Target: band gap of Al3AsP2 (Imm2) equal to 1.29 eV, within 0.01 eV. The biaxial strain in the (001) plane needed is found from LDA calculations in GPAW. Calculations can be carried out at 0, +0.8, +1.6 and +2.4 % and at no other settings.

The first run is made at 0 %. Result: 1.31 eV. +1.6 % was chosen next, because the first run, made at one end of the range, had given a value that was too high and left settings on only one side. It gave 1.20 eV. The results at 0 % and +1.6 % bracket the target. +0.8 %, between them, gives 1.29 eV. This is within the tolerance, and the search ends.

All runs are collected below in the order performed.

```
strain (%)	band gap (eV)
0	1.31
1.6	1.20
0.8	1.29
```